## Finding the share of W replaced by Ta that gives WN (WC type) a chosen mean nearest-neighbour distance

Suppose we want the mean nearest-neighbour distance of WN (WC type) to be 2.1837 Å, within 0.0030 Å. At which share of W replaced by Ta does this happen? We find out through calculations with MACE-MPA-0, run in MACE 0.3.16. Only 0, 33.3, 66.7 and 100 % are available as settings for the runs, and any answer must be chosen from among them.

Our first calculation, at 66.7 %, yields 2.2035 Å. That lies above the target, and one run alone cannot tell us the direction. A second run at 0 % gives 2.1678 Å. From a linear estimate based on the latest two runs, the target should be reached at about 30 %. We choose 33.3 % as the nearest setting and obtain 2.1833 Å. That result is close enough to the target, 2.1837 Å, and the search ends after three runs.